The change in volume per atom as a search criterion across chlorine-doped crystals that contain boron

We look among 12 chlorine-doped crystals that contain boron for one with a change in volume per atom of 1.7 %, within 0.3 %. The change in volume per atom is calculated for one candidate at a time, with PBEsol in VASP. For each candidate, the distance to the site's neighbours is known from earlier calculations. The values are as follows.

| candidate | crystal structure | defect | mean distance to neighbours (Å) |
|---|---|---|---|
| LiB3C3 | Amm2 | Cl-doped, cell of 28 atoms | 2.0070 |
| MoB2 | P6/mmm | Cl-doped, cell of 24 atoms | 2.3752 |
| MnB2 | P6/mmm | Cl-doped, cell of 24 atoms | 2.3057 |
| Ta3Nb3B4C2 | P-3m1 | Cl-doped, cell of 36 atoms | 2.5458 |
| BaIr2B2 | I4/mmm | Cl-doped, cell of 25 atoms | 2.7107 |
| TiWBSe | P-6m2 | Cl-doped, cell of 32 atoms | 2.7950 |
| KBe2BO3F2 | R32 | Cl-doped, cell of 36 atoms | 2.0356 |
| HfB2 | P6/mmm | Cl-doped, cell of 24 atoms | 2.1595 |
| LiBO2 | P2_1/c | Cl-doped, cell of 32 atoms | 1.8981 |
| BAs | zinc blende | Cl-doped, cell of 54 atoms | 2.3056 |
| WB2 | P6_3/mmc | Cl-doped, cell of 48 atoms | 2.2773 |
| BN | zinc blende | Cl-doped, cell of 32 atoms | 1.9854 |

For chlorine-doped crystals that contain boron, distance to the site's neighbours and change in volume per atom mostly move in opposite directions in earlier results. A larger distance to the site's neighbours therefore suggests a smaller change in volume per atom.

A first calculation, for Cl-doped Ta3Nb3B4C2, gives 3.2 %. Too high, so a crystal with a larger distance to the site's neighbours is tried: Cl-doped BaIr2B2, at 2.7107 Å, which gives 2.9 %. This is too high, so a crystal with a larger distance to the site's neighbours is next: Cl-doped TiWBSe, with 2.7950 Å. It gives 0.3 %. The search found no matching crystal. Judging by the results and the guiding rule, the wanted distance to the site's neighbours lies between 2.7107 Å and 2.7950 Å. The untried candidates all fall outside these limits. Of the computed crystals, Cl-doped BaIr2B2 came nearest, at 2.9 %.